### Screening crystals of space group I-4m2 that contain phosphorus for a target minimum direct gap

This section follows a search through 11 crystals of space group I-4m2 that contain phosphorus for a minimum direct gap of 0.667 eV, with a tolerance of 0.050 eV, where each candidate was calculated in turn with r2SCAN in the unnamed plane-wave code.

Known from earlier work, the formation energy of each candidate appears in the table below.

| candidate | formation energy (eV/atom) |
|---|---|
| Al3As2P | −0.6653 |
| In3AsP2 | −0.3760 |
| AlGa4As3P2 | −0.5125 |
| Al2In3P5 | −0.5054 |
| AlIn4As3P2 | −0.4259 |
| GaIn4As2P3 | −0.3864 |
| Ga3In2P5 | −0.4380 |
| Ga3As2P | −0.4724 |
| AlGa2In2P5 | −0.4881 |
| Al5As2P3 | −0.6959 |
| Y2CuPSe2 | −1.2545 |

Earlier results for crystals of space group I-4m2 that contain phosphorus show that those with a higher formation energy mostly have a smaller minimum direct gap, and this guided the choice of candidates.

Y2CuPSe2 is taken first, and its minimum direct gap comes to 1.392 eV.

Since the result lies above the target, the next candidate has a higher formation energy. It is Al5As2P3, at −0.6959 eV/atom, and it gives 1.907 eV.

The value for Al5As2P3 runs counter to the rule of thumb and moves away from the target, so the formation energy alone does not settle the matter, and the search continues. To bring the value down, the search moves to a higher formation energy and takes In3AsP2 (−0.3760 eV/atom), which gives 0.682 eV.

This crystal meets the target within the tolerance and ends the search.